Using rigid-ion Morse as run in LAMMPS, calculations are performed for Sr2ZrSnO6 (I4/m) at several values of the biaxial strain in the (110) plane until its mean nearest-neighbour distance lies within 0.0020 Å of 2.1464 Å. Only the settings -2, -1, 0, +1 and +2 % are available for the runs.

The search begins at −1 %, where the result is 2.1612 Å. Stretching a crystal usually moves its atoms apart, as is known from physics. With the current value too high, this fixes the side on which the next setting lies, and −2 % was therefore run. Its result was 2.1467 Å. This is close enough to the target to end the search, which took two runs in total.